Finding a crystal with a given minimum direct gap among crystals of space group P-43m

The task is to find, among 12 crystals of space group P-43m, a crystal whose minimum direct gap is 1.58 eV within 0.30 eV. We use rSCAN in VASP 6.6.1 and calculate one candidate after the other. The table below lists the mean atomic mass of each candidate, which is already known.

```
candidate	mean atomic mass (u)
AlB3N4	14.4
ScIn3N4	55.7
Ga4SbAs3	78.2
LiGaF4	25.4
ScB3N4	16.7
LiAlF4	18.3
LiBF4	15.6
GaB3P4	28.3
Al4SbAs3	56.8
GaIn3P4	67.3
LiPF4	19.0
Al3GaP4	34.3
```

For crystals of space group P-43m, a higher mean atomic mass mostly goes with a smaller minimum direct gap, according to earlier results. This helps us decide which candidate to try.

First we calculate LiPF4 and obtain 3.76 eV. The value is too high, so we choose Al3GaP4, which has a higher mean atomic mass of 34.3 u. The calculation gives 1.94 eV. Since we are above the target, we move to a higher mean atomic mass and try ScIn3N4, with a mean atomic mass of 55.7 u. This gives 1.45 eV. That is close enough to the target of 1.58 eV, so the search ends with this crystal after three runs.